**Selecting a crystal by elastic constant C11 from crystals of three elements**

I searched 16 crystals of three elements for an elastic constant C11 of 269.1 GPa within 10.0 GPa. The elastic constant C11 of each candidate was computed individually with PBE in Quantum ESPRESSO.

Earlier calculations provide the following values of the mean nearest-neighbour distance for the candidates.

<table>
<tr><th>candidate</th><th>mean nearest-neighbour distance (Å)</th></tr>
<tr><td>Ga2PN (P-4m2)</td><td>2.1271</td></tr>
<tr><td>Zn4TeSe3 (P-43m)</td><td>2.5182</td></tr>
<tr><td>Mn3PdN (Pm-3m)</td><td>2.1275</td></tr>
<tr><td>LuBiO3 (P3m1)</td><td>2.2875</td></tr>
<tr><td>LuAlN2 (P4/mmm)</td><td>2.2397</td></tr>
<tr><td>ZrCdO3 (R32)</td><td>2.1391</td></tr>
<tr><td>LaIO (P4/nmm)</td><td>2.7691</td></tr>
<tr><td>SrZn2As2 (P-3m1)</td><td>2.6814</td></tr>
<tr><td>Si5SnC6 (P31m)</td><td>1.9147</td></tr>
<tr><td>ScInN2 (P4/nmm)</td><td>2.2477</td></tr>
<tr><td>Sc2InN3 (P-3m1)</td><td>2.2697</td></tr>
<tr><td>Y2MgTe4 (P-6m2)</td><td>2.8842</td></tr>
<tr><td>Al2NiRu (P4/mmm)</td><td>2.5601</td></tr>
<tr><td>Ni3PbC (Pm-3m)</td><td>2.1404</td></tr>
<tr><td>ZrSiC2 (P6_3mc)</td><td>1.9627</td></tr>
<tr><td>AlGa2As3 (I-4m2)</td><td>2.4840</td></tr>
</table>

Earlier results show a tendency among crystals of three elements: a larger mean nearest-neighbour distance mostly goes with a lower elastic constant C11. This served as a guide for the choice. A first calculation for ZrCdO3 gave 207.6 GPa. The value was too low. ZrSiC2 has a smaller mean nearest-neighbour distance (1.9627 Å) and gave 265.0 GPa. That places the crystal within the tolerance, and the search among the candidates ended there.